This section searches 14 crystals of space group Pnma for one whose volume per atom is 12.77 Å³, within 0.70 Å³. Each candidate is calculated in turn with vdW-DF-C09 in SIESTA.

The table below gives the known mean atomic mass of each candidate.

| candidate | mean atomic mass (u) |
|---|---|
| SrCaSn | 82.1 |
| SrCaGe | 66.8 |
| BaH2 | 46.4 |
| PbH2 | 69.7 |
| NiGe | 65.7 |
| PbBr2 | 122.3 |
| GeS | 52.3 |
| SrZrO3 | 45.4 |
| PbF2 | 81.7 |
| SnBr2 | 92.8 |
| BiSeCl | 107.8 |
| MoO3 | 36.0 |
| BiSCl | 92.2 |
| CaH2 | 14.0 |

In earlier results for crystals of space group Pnma, a larger volume per atom is mostly found together with a higher mean atomic mass. This helps in picking the next candidate.

1. Starting with BiSeCl, the calculation gives 26.91 Å³.
2. With the value too high, a candidate with a lower mean atomic mass follows. GeS, whose mean atomic mass is 52.3 u, gives 20.14 Å³.
3. The result lies above the target. The next candidate therefore has a lower mean atomic mass: CaH2, at 14.0 u, which gives 11.49 Å³.
4. This is too low, so a crystal with a higher mean atomic mass is next: MoO3, whose mean atomic mass is 36.0 u. It gives 12.31 Å³.

With this, the search has found the crystal it was looking for after four runs.